### Screening crystals that contain phosphorus for a specified band gap

This entry documents a search among 14 crystals that contain phosphorus for a band gap of 0.888 eV (tolerance 0.060 eV), evaluating candidates individually with PBE in CP2K. Prior to these calculations, all structures had been relaxed using r2SCAN.

The candidates and their known mean atomic mass are as follows.

| candidate | mean atomic mass (u) |
|---|---|
| Al6As5P (Pm) | 47 |
| Y2Mg3P4 (P-43m) | 42 |
| InP (rock salt) | 73 |
| Hf2P (P-62m) | 129 |
| TaNb2PO10 (Pm) | 40 |
| Al6As3P2N (Cm) | 39 |
| Ta3NbP4 (C2) | 95 |
| Al5In2As6P (Cm) | 60 |
| CaPd2P2 (I4/mmm) | 63 |
| Al12SbAs2P9 (Cm) | 36 |
| In7As2P5 (C2) | 79 |
| Y2PTe2S (P-3m1) | 83 |
| Sr3P4 (Fdd2) | 55 |
| AlB2PN2 (P3m1) | 18 |

In earlier results for crystals that contain phosphorus, the band gap was mostly smaller when the mean atomic mass was higher. This tendency is used to select among the candidates.

The first candidate is In7As2P5, with a band gap of 0.280 eV.

Since the result is below target, Al6As5P is chosen for its lower mean atomic mass of 47 u. It gives 1.441 eV.

The straight line through the two most recent results reaches the target at a mean atomic mass of about 62 u. CaPd2P2, whose mean atomic mass of 63 u is nearest, yields 0.000 eV.

A straight line through the last two results puts the target at a mean atomic mass of about 53 u. Of the remaining candidates, Sr3P4 comes nearest (55 u) and gives 0.872 eV.

This value lies within the tolerance, which identifies the crystal sought. The search stops after four runs.